For B4C (Cm), the share of C replaced by Ge is sought that yields a density of 3.33 g/cm³, with a tolerance of 0.07 g/cm³. Answers are obtained from PBEsol calculations carried out with VASP 6.6.1. The set of settings at which runs were possible comprises 0, 33.3, 66.7 and 100 % and no others.

A first calculation is made at 33.3 %, giving 3.13 g/cm³. The value lies below the target. To establish the direction of change, a second run at 0 % is made, giving 2.56 g/cm³. The result departed further from the target, so 66.7 %, on the other side, is tried next. It returns 3.38 g/cm³. With 3.38 g/cm³ at 66.7 %, the target of 3.33 g/cm³ is reached after three runs.